**Finding the pressure that gives TaNi2 (I4/mmm) a chosen volume per atom**

Using UPET 0.3.1 with PET-OMAD-S, runs at several values of the pressure are made until the volume per atom of TaNi2 (I4/mmm) is within 0.020 Å³ of 12.443 Å³. Runs are available only at the following settings: 0, 3, 6 and 9 GPa.

The search starts at 9 GPa, which gives 12.284 Å³. Going to 6 GPa is the natural next step, because the value is too low and pressure lowers the volume per atom. The run at 6 GPa gives 12.434 Å³. That is within the tolerance of the target, so the search ends after two runs in total.